Calculations with LDA in CP2K are used to find the strain along [010] under uniaxial stress that brings the uniaxial stress of MnI2 (C2/m) to 0.4 GPa within 0.1 GPa. Calculations are available only at the following settings: -1.6, -0.8, +0.8 and +1.6 %.

An initial run is made at -0.8 % and gives -0.4 GPa. At this stage the result is too low. It is known that more stretching needs more tensile stress. The search therefore moves to +1.6 %, where the value is 0.8 GPa. The linear estimate based on the last two runs is approximately +0.80 %. The closest setting that can be used is +0.8 %, and it yields 0.4 GPa. This satisfies the tolerance, and the search is concluded.